The aim was to find the biaxial strain in the (0001) plane that brings the volume per atom of CoRh (P3m1) to 11.93 Å³, within 0.04 Å³. The calculations used PBEsol in VASP 6.6.1. Runs can be performed at -2.4, -1.2, 0, +1.2 and +2.4 %, and at no other setting.

The first run, at 0 %, gave 12.13 Å³. So far the result is too high. It is known that stretching a crystal usually gives it more volume. The search therefore moves to -2.4 %. There the value is 11.74 Å³. A linear estimate from the last two runs places the target near -1.2 %. We used the nearest available setting, -1.2 %, and obtained 11.94 Å³. This meets the tolerance. In total, the search required three runs.